The biaxial strain in the (0001) plane at which the density of Mg2Zn3O5 (R3m) reaches 4.599 g/cm³, within 0.007 g/cm³, is sought. It is determined by calculations with rigid-ion Morse in LAMMPS. Calculations are available only at the settings -2.4, -1.6, -0.8 and 0 %.

The search is begun at 0 %, where 4.557 g/cm³ is found.

So far the value is too low. It is known that stretching a crystal usually lowers its density, and the search is therefore moved to −1.6 %, where 4.643 g/cm³ results.

A straight line through the last two runs reaches the target at about −0.78 %. The nearest available setting, −0.8 %, gives 4.599 g/cm³.

With this result inside the tolerance, the search is complete after three runs.

All runs are summarised in the following table, in chronological order.

| strain (%) | density (g/cm³) |
|---|---|
| 0 | 4.557 |
| −1.6 | 4.643 |
| −0.8 | 4.599 |